The question is which biaxial strain in the (11-20) plane gives In2O3 (R-3c) a volume per atom of 12.74 Å³, within 0.03 Å³. It is answered by calculations with PBEsol, carried out in VASP. Calculations are available only at the following settings: -1, 0, +1 and +2 %.

The search begins at 0 %, which gives 12.79 Å³.

It is known that stretching a crystal usually gives it more volume. With the current value too high, the next run therefore uses -1 % and returns 12.65 Å³.

Here the search finishes with no setting inside the tolerance. The results for -1 % and 0 %, which sit next to each other among the available settings, bracket the target of 12.74 Å³. The nearest result is that of 0 %, 12.79 Å³, and a linear estimate puts the target at about -0.4 %.